### Tuning the minimum optical phonon frequency of ScZnAlC2 (P-4m2) by pressure

Question: at which pressure does the minimum optical phonon frequency of ScZnAlC2 (P-4m2) reach 104 cm⁻¹, within 3 cm⁻¹? Calculations with MACE-MPA-0 in MACE 0.3.16 are used to answer it. Only the following settings can be checked: 0, 4, 8 and 12 GPa.

The first run, at 0 GPa, gives 71 cm⁻¹.

The first run used the setting at one end of the range, and its value came out too low. Only settings on one side remain, so 4 GPa is next. It gives 104 cm⁻¹.

That is within tolerance of the target, so the search stops here.